### Setting the mean nearest-neighbour distance of TiSn3Se4S4 (C2/m) through the biaxial strain in the (010) plane

For TiSn3Se4S4 (C2/m), the biaxial strain in the (010) plane is sought at which the mean nearest-neighbour distance equals 2.554 Å within a tolerance of 0.001 Å. The calculations use PBEsol in VASP. At settings other than 0, +1, +2 and +3 %, no runs could be done.

Starting at 0 %, one obtains 2.544 Å. The current result is too low, and stretching a crystal usually moves its atoms apart. This fixes the side on which the next setting is chosen. At +1 % the calculation gives 2.547 Å. A straight line fitted through the two latest points meets the target near +3.3 %. The closest setting available, +3 %, yields 2.554 Å. Since this value satisfies the tolerance, the search terminates after three runs.